Matching a target maximum atomic spin moment within crystals that contain palladium

The search looks among 11 crystals that contain palladium for one with a maximum atomic spin moment of 3.5 μB, to within 0.1 μB. Candidates are calculated one after the other with PBE in FLEUR. The calculations start from structures that had already been relaxed with PBEsol.

The table below lists the density of states near the Fermi level of every candidate, taken from earlier calculations.

```
candidate     structure  DOS within 0.2 eV of the Fermi level (states/eV per atom)
Fe3Pd        Cu3Au type                                                      1.086
Co3PdPt3             R3                                                      1.009
FeCo2Pd           P-6m2                                                      1.086
MnPdTe2           P-3m1                                                      0.508
Fe2CoNi2Pd3        Amm2                                                      0.661
CoNi2Pd           P-6m2                                                      1.215
MnInNiPd          F-43m                                                      0.569
MnPd2Ge         Heusler                                                      0.489
Co3Pd            P4/mmm                                                      1.120
Co4PdPt5           P4/m                                                      1.397
CoPd2Rh            C2/m                                                      1.272
```

The choice is guided by a trend seen in earlier results for crystals that contain palladium: those with a higher density of states near the Fermi level mostly show a smaller maximum atomic spin moment.

The first candidate is CoPd2Rh, with a maximum atomic spin moment of 2.1 μB.

Since the value is too low, the search turns to a lower density of states near the Fermi level, choosing Fe2CoNi2Pd3 (0.661 states/eV per atom). It gives 3.0 μB.

The result is below the target. The next candidate, MnPdTe2, has a lower density of states near the Fermi level of 0.508 states/eV per atom and gives 3.6 μB.

Since the value is within the tolerance, this crystal is the answer, and no further crystals need to be checked.